## On the biaxial strain in the (0001) plane required for a given band gap of GaInSeS (P-6m2)

The aim was a band gap of 0.772 eV for GaInSeS (P-6m2), to within 0.040 eV, by adjusting the biaxial strain in the (0001) plane. The calculations used PBE+D3(BJ) in Quantum ESPRESSO. It should be said that the calculations are restricted to -2, -1, 0, +1 and +2 %.

At 0 %, the calculation gives 0.610 eV.

Because the result is too low and the trend is not yet known, I ran a second calculation at −1 %. The result was 0.791 eV.

This agrees with 0.772 eV within the tolerance, so no further runs are needed.

By interpolating the calculated results, the setting for exactly 0.772 eV comes out at approximately −0.90 %.